Out of 17 crystals of space group R3m, we look for one with an elastic constant C13 of 95 GPa, within 4 GPa, and compute the elastic constant C13 one candidate at a time with MACE-MPA-0 in MACE.

The table below collects the volume per atom of each candidate, as earlier calculations give it.

| candidate | volume per atom (Å³) |
|---|---|
| NaScPBr | 24.159 |
| SrSnO2 | 19.172 |
| MgMnSe2 | 26.769 |
| Zn3Be2Se4S | 20.618 |
| Li4In2CoAu | 16.317 |
| Al7As3P4 | 21.795 |
| Mn2CoAgSb2 | 19.418 |
| In5Au2Sb7 | 34.229 |
| GaBP2 | 15.841 |
| AlGa7As6N2 | 20.390 |
| TiWSiC | 12.868 |
| Si5Ge2C3 | 14.809 |
| Sc3PO7 | 13.491 |
| LiAlTe2 | 30.149 |
| Zr2HfNbN4 | 11.786 |
| VGaC2 | 12.049 |
| Ga5As2P3 | 21.948 |

If we look at earlier results for crystals of space group R3m, a larger volume per atom mostly comes with a lower elastic constant C13. We choose the next candidate with that in mind.

First up is In5Au2Sb7. It comes out at 28 GPa.

That lands too low. We choose NaScPBr, which has a smaller volume per atom of 24.159 Å³, and get 17 GPa.

For NaScPBr, the value drifts away from the target, which tells us volume per atom is not the only thing that counts. We carry on with the search. Since we're below the target, we try Si5Ge2C3, with its smaller volume per atom of 14.809 Å³. It gives 85 GPa.

If we draw a straight line through the last two points, the target sits near a volume per atom of 13.434 Å³. The closest remaining candidate is Sc3PO7, at 13.491 Å³, and it gives 94 GPa.

This crystal meets 95 GPa, and we need to look no further.